For CdZnS2 (P6_3mc), the task is to tune the biaxial strain in the (10-10) plane until the volume per atom is 22.736 Å³, within 0.060 Å³. Each setting is calculated with Stillinger-Weber in LAMMPS. We can run the calculation at -2, -1, 0, +1 and +2 %, but not at settings between these values.

The search begins at 0 %, with a result of 22.155 Å³.

Our current value was too low. Physics helps here: stretching a crystal usually gives it more volume. That fixes the side of the next setting, +2 %, and the run there gave 22.729 Å³. The value is within the tolerance, and we stopped the search at this point, after two runs in total.